# Finding a crystal with a wanted density among crystals that contain phosphorus

Using PBE in the unnamed code, we will calculate the density of 9 crystals that contain phosphorus one by one until we find one at 4.243 g/cm³, allowing a deviation of 0.100 g/cm³.

The following table shows the mean atomic mass of each candidate, known in advance.

| candidate | mean atomic mass (u) |
|---|---|
| Na2P3 (R-3m) | 28 |
| Al2GaP2 (P4/mmm) | 37 |
| BaP (P6/mmm) | 84 |
| SbP (CsCl type) | 76 |
| CuP (P4/mmm) | 47 |
| Ga3InP4 (P-43m) | 56 |
| KP5 (P6/mmm) | 32 |
| Ge2P3 (Cmc2_1) | 48 |
| InP (P4mm) | 73 |

Earlier results for crystals that contain phosphorus show that those with a higher mean atomic mass mostly have a higher density. We can use this to guide the choice.

First on the list is KP5, which gives a density of 2.832 g/cm³. Because the result is too low, we choose Ga3InP4, whose mean atomic mass of 56 u is higher. Its result is 4.188 g/cm³. This is the crystal we were looking for, so the search is finished.